The aim here is a maximum zone-centre vibration frequency of 325.2 cm⁻¹ for ZnS (zinc blende), to within 3.0 cm⁻¹, by adjusting the share of Zn replaced by Hg. Each trial is a calculation with PBEsol in VASP. Only the following settings can be computed: 0, 25, 50, 75 and 100 %.

The first run, at 75 %, gives 291.1 cm⁻¹.

That is too low, and a single run does not show which way to move, so a second run is made at 50 %. It gives 299.0 cm⁻¹.

Continuing in the same direction, to 25 %, gives 315.0 cm⁻¹, since the previous step had not gone far enough.

Following a straight line through the latest two runs leads to roughly 9 %. At 0 %, the closest setting, the value is 323.3 cm⁻¹.

That result lies within the tolerance, and the search ends here, after four runs.

A summary of all these runs, in the order in which they were made, is given in the table.

| share replaced (%) | max. vibration at Γ (cm⁻¹) |
|---|---|
| 75 | 291.1 |
| 50 | 299.0 |
| 25 | 315.0 |
| 0 | 323.3 |